Worked example: the share of Cd replaced by Be at which CdTe (zinc blende) reaches a given Debye temperature

For CdTe (zinc blende) we seek the share of Cd replaced by Be that brings its Debye temperature to 334 K, allowing a tolerance of 9 K. The calculations are run with PBEsol in Quantum ESPRESSO 7.5. It should be borne in mind that the computations are limited to 0, 25, 75 and 100 %.

At 25 % the calculation gives 187 K.

The value is below the target. One run alone does not show the direction to move in, so we try 75 % next and obtain 260 K.

Since the last step helped without reaching the target, we carry on to 100 % and find 333 K.

The value is now close enough to 334 K, and no further runs are needed.